## Search among crystals of three elements for a target effective hole mass

The effective hole mass is calculated with r2SCAN+SOC in VASP 6.6.1 for one candidate at a time, until one of 9 crystals of three elements gives 0.28 mₑ within 0.06 mₑ. Relaxation of the crystal structures had been carried out with PBEsol in advance.

Values of band gap already calculated for the candidates are collected in the following table.

```json
[
  {"candidate": "CdPbSe2 (P-4m2)", "band gap (eV)": 0.988},
  {"candidate": "ZnCdSe2 (P-4m2)", "band gap (eV)": 1.240},
  {"candidate": "ScAl2N3 (P3m1)", "band gap (eV)": 3.405},
  {"candidate": "BiSbO4 (Cmmm)", "band gap (eV)": 1.154},
  {"candidate": "ScGaN2 (P3m1)", "band gap (eV)": 2.628},
  {"candidate": "SnSiO3 (R3m)", "band gap (eV)": 1.533},
  {"candidate": "B2PN (P-4m2)", "band gap (eV)": 0.588},
  {"candidate": "GdLuO3 (P3m1)", "band gap (eV)": 4.294},
  {"candidate": "GdLuO3 (P-3m1)", "band gap (eV)": 4.363}
]
```

For crystals of three elements, earlier calculations indicate that the effective hole mass is mostly larger where the band gap is larger. Candidates are selected with this in mind.

ScAl2N3 is calculated first, giving 1.78 mₑ.

The result is too high. B2PN, whose band gap is smaller at 0.588 eV, follows and gives 0.31 mₑ.

The target of 0.28 mₑ is met by B2PN at 0.31 mₑ after two runs.